A target minimum optical phonon frequency among crystals of two elements

Out of 11 crystals of two elements, one with a minimum optical phonon frequency of 68.69 cm⁻¹ is sought, within 4.00 cm⁻¹. Each candidate is calculated in turn with PW91 in GPAW 26.7.0.

Previous calculations provide the volume per atom for all candidates:

```
candidate	structure	volume per atom (Å³)
SiGe	wurtzite	22.02
GaAs	wurtzite	23.90
CuIr	P4/mmm	13.49
ZnS	wurtzite	20.11
HfB2	P6/mmm	9.97
CoF2	rutile	11.95
GaSb	wurtzite	29.86
Si2Ge	Imm2	21.49
Fe3Sn	Cu3Au type	13.84
InC	P6_3/mmc	16.51
GaP	wurtzite	21.24
```

Among crystals of two elements, a larger volume per atom mostly goes with a lower minimum optical phonon frequency, according to earlier results. The search uses this as a guide.

For a start, GaAs is taken. Its minimum optical phonon frequency is 55.11 cm⁻¹.

Too low. The search moves to a smaller volume per atom and takes SiGe (22.02 Å³). Its result is 71.36 cm⁻¹.

This is the crystal the search was aiming for.